How the isotropic strain controls the pressure of SiO2 (rutile)

The question here is at which isotropic strain the pressure of SiO2 (rutile) reaches 18 GPa, within 1 GPa, and we answer it with PBEsol calculations in the unnamed code. We're limited here, because the only settings available for a run are -3, -2.4, -1.8, -1.2 and -0.6 %.

Our opening run at -3 % yields 33 GPa.

The value so far is too high, and since compressing the lattice raises the pressure, the next setting to try is -2.4 %, which gives 26 GPa.

From the last two runs, a straight line suggests about -1.71 %. So -1.8 % is next, being the nearest we have, and it comes out at 18 GPa.

This lands close enough to 18 GPa, so we are done after three runs.